# Picking out a crystal of wanted entropy at 298 K from crystals that contain magnesium

Target: an entropy at 298 K of 29.3 J/(K·mol of atoms), within 1.0 J/(K·mol of atoms), from a pool of 12 crystals that contain magnesium. Each run covers one candidate, using PET-OMAD-S in UPET.

The candidates and their known mean atomic masses are as follows.

| candidate | mean atomic mass (u) |
|---|---|
| Mg4Te3Se (Cm) | 69.9 |
| Mg4SiPb (P4/mmm) | 55.4 |
| BaMg2Sb2 (P-3m1) | 85.9 |
| KMgSb (P4/nmm) | 61.7 |
| MgTiSe3 (R-3) | 61.8 |
| Mg4Ni3AgSb4 (P-43m) | 72.4 |
| MgCd2Te2S (I-4m2) | 89.4 |
| Mg3TiB8 (P6/mmm) | 17.3 |
| KMgH3 (cubic perovskite) | 13.3 |
| MgGeAs2 (I-42d) | 61.7 |
| SrMg (CsCl type) | 56.0 |
| BaMg2 (P6_3/mmc) | 62.0 |

For crystals that contain magnesium, earlier results mostly pair a higher mean atomic mass with a higher entropy at 298 K. Candidates are picked with this in mind.

1. A first run on BaMg2 yields 43.6 J/(K·mol of atoms).
2. The value lies above the target. Next is Mg3TiB8, whose mean atomic mass of 17.3 u is lower, and it gives 11.1 J/(K·mol of atoms).
3. Below target, so we choose a higher mean atomic mass. SrMg (56.0 u) gives 43.6 J/(K·mol of atoms).
4. With the result too high, we turn to Mg4SiPb, which has a lower mean atomic mass (55.4 u). Result: 32.2 J/(K·mol of atoms).

The search ends without a match. Going by the results so far and the rule that guided the search, the wanted crystal should have a mean atomic mass between 17.3 u and 55.4 u, but none of the untried candidates falls in that range. The closest result came from Mg4SiPb, at 32.2 J/(K·mol of atoms).